Search over biaxial strain in the (100) plane for a given mean nearest-neighbour distance of W4SeS7 (Cm)

The question addressed here is which biaxial strain in the (100) plane gives W4SeS7 (Cm) a mean nearest-neighbour distance of 2.4077 Å, to within 0.0009 Å. Runs are carried out with r2SCAN+D3(BJ) in VASP 6.6.1. Only the settings -3, -2, -1 and 0 % are available for these runs.

At 0 %, the starting point, the result is 2.4141 Å. It is known that stretching a crystal usually moves its atoms apart. With the present value too high, the search therefore moves to −1 %, which returns 2.4074 Å.

The target is reached to within tolerance, and the search ends. Interpolation between the results puts the setting for exactly 2.4077 Å at approximately −0.96 %.